## Finding the biaxial strain in the (001) plane that gives Ti2NbVSi4 (Pmmm) a chosen strain normal to the plane

The question is which biaxial strain in the (001) plane brings the strain normal to the plane of Ti2NbVSi4 (Pmmm) to -2.143 %, within 0.300 %. Runs with PBE in Quantum ESPRESSO are used to find it. The calculations are available only at the following settings: -3, -1.5, +1.5 and +3 %.

Starting at -3 %, the calculation returns 3.423 %.

The last result was too high. The correction follows from the fact that a crystal that is stretched in a plane usually gets thinner across it. The next run was made at +1.5 %. This gave -1.482 %.

The last step went the right way but not far enough. The next run is at +3 %, further on. It gives -2.881 %.

The settings +1.5 % and +3 % are adjacent in the available range. The target, -2.143 %, falls between their results. Neither result is within the tolerance, so no setting meets the target. The nearest result comes from +1.5 % and is -1.482 %. Linear interpolation between the two places the target at about +2.2 %.